At what thickness of a hydrogen-capped film with (110) faces does the ionisation energy of C (diamond) come to 3.06 eV? A result within 0.03 eV is accepted, and each run is made with PBE in the unnamed plane-wave code. Calculations can be carried out at the following settings only: 3.8, 6.3, 8.8 and 11.4 Å.

A starting value of 3.14 eV is obtained at 8.8 Å. A value above the target is obtained, and a second point is needed to see the trend. At 6.3 Å, the result is 3.32 eV. The last step went the wrong way, so the setting is moved to the other side, to 11.4 Å. This gives 3.06 eV. The target of 3.06 eV is thus met within the tolerance, and the search is complete after three runs.